At which biaxial strain in the (10-10) plane does the mean nearest-neighbour distance of PtPb (NiAs type) come to 2.802 Å? The tolerance is 0.002 Å. Runs are done with PET-MAD-S 1.6 in UPET. The choice is limited to -1, -0.5, 0, +0.5 and +1 %. Runs at other settings are not possible.

The search starts at 0 %, which gives 2.811 Å. The result is too high. From physics, stretching a crystal usually moves its atoms apart. That points to -1 % as the next setting. -1 % gives 2.792 Å.

By a straight line through the last two results, the target lies near -0.47 %. -0.5 % is the closest setting available. It yields 2.801 Å. This lies within the tolerance. The search ends.

All runs are listed below in the order they were made.

| strain (%) | mean nearest-neighbour distance (Å) |
|---|---|
| 0 | 2.811 |
| -1 | 2.792 |
| -0.5 | 2.801 |